This search addresses the biaxial strain in the (001) plane at which SrCa2F6 (I4/mmm) attains a maximum zone-centre phonon frequency without LO shift of 390.6 cm⁻¹ (tolerance 1.0 cm⁻¹), using the unnamed code at the PBE level. Calculations were restricted to -2, -1, 0, +1 and +2 %.

A value of 383.9 cm⁻¹ results from the initial calculation at +1 %. This falls short of the target, and with only one run available the direction of change is unknown. A run at +2 % gives 378.0 cm⁻¹. A linear estimate from the last two runs places the target near -0.1 %, so the closest available setting, 0 %, is used next and yields 390.1 cm⁻¹. The target of 390.6 cm⁻¹ is thus met within the tolerance, and no further runs were required.